**Finding the volume per atom at which PtSe2 (fluorite) reaches a given pressure**

Here it is shown how the volume per atom can be found at which the pressure of PtSe2 (fluorite) equals 8.7 GPa to within 0.7 GPa. Each run is a calculation with r2SCAN in VASP 6.6.1. For this question, the settings at which runs can be carried out are 19.233, 19.847, 20.46, 21.074 and 21.688 Å³, and no others.

To begin with, a calculation is made at 21.074 Å³. It gives -3.2 GPa. The result obtained so far is too low. This can be corrected by using the fact that a smaller volume means a higher pressure. On that basis 19.847 Å³ is chosen, giving 3.8 GPa. From the last two runs, a straight line gives about 18.99 Å³ for the target. The closest available setting, 19.233 Å³, is chosen, and 8.3 GPa is found. The result is close enough to the target, 8.7 GPa, and no further runs are needed. In total, three runs were made.

For reference, every run made so far is given below, in order.

```
volume per atom (Å³),pressure (GPa)
21.074,-3.2
19.847,3.8
19.233,8.3
```